**Finding the strain along [100] under uniaxial stress that gives Sc2AlGaB2N6 (Cm) a chosen mean nearest-neighbour distance**

The task: find the strain along [100] under uniaxial stress at which Sc2AlGaB2N6 (Cm) has a mean nearest-neighbour distance of 1.721 Å, within 0.001 Å. We calculate with PET-MAD-S 1.6 in UPET. Runs are available at -2, -1, 0, +1 and +2 % and at no other setting, so the answer must be one of these.

We begin at 0 %, which gives 1.725 Å.

The last value is too high, and stretching a crystal usually moves its atoms apart. So we step to -2 %, where the calculation returns 1.721 Å.

With this value inside the tolerance, the search is complete after two runs.